**Tuning the mean nearest-neighbour distance of Ba3SrNb2O9 (P6_3/mmc) through the pressure**

The aim of this part of the work was to locate the pressure for which the mean nearest-neighbour distance of Ba3SrNb2O9 (P6_3/mmc) equals 2.173 Å within a tolerance of 0.001 Å. The calculations were carried out with CHGNet 0.3.0 in the chgnet package. Since runs are possible only at 0, 2, 4 and 6 GPa, the answer is restricted to these values.

An initial calculation at 2 GPa yields 2.180 Å.

It is known that pressure usually brings the atoms closer together. As the current result was too high, this pointed to 4 GPa as the next setting, and the run there gave 2.173 Å.

This value lies within the tolerance, so the search was complete after two runs.